The task is to find, among 11 films with (100) faces, one with an ionisation energy of 6.7 eV, within 0.1 eV. Candidates are calculated one after another with PBE in CP2K. The table below gives the band gap for each candidate, taken from earlier calculations.

```
candidate       crystal structure                   film  band gap (eV)
GeSnO4(100)               P-42_1m                  4.7 Å           2.47
Sr2ZrTiO6(100)               I4/m                  5.7 Å           3.53
SiO2(100)                  rutile                  8.5 Å           4.72
GaIn2As2P(100)              I-4m2                  4.2 Å           1.33
Zr3S2O4(100)                    –  8 Å, S at the surface           1.37
ZrO2(100)                P4_2/mnm                  4.9 Å           4.29
TiO2(100)                  rutile                  9.3 Å           2.39
Al2InP3(100)                 Imm2                  8.0 Å           1.55
NbMnO4(100)                 I-4m2                  3.9 Å           1.14
K5Br2Cl3(100)                C2/m                 13.3 Å           3.69
SnPb4S5(100)               I4/mmm                  8.5 Å           1.19
```

Among films with (100) faces, a larger band gap has mostly gone with a higher ionisation energy in earlier results. This guides which candidate to try next.

1. We start with GeSnO4(100), which gives 8.3 eV.
2. The result lies above the target, so we pick NbMnO4(100), whose band gap of 1.14 eV is smaller. Its result is 6.7 eV.

With this result inside the tolerance, the search stops here, after two runs.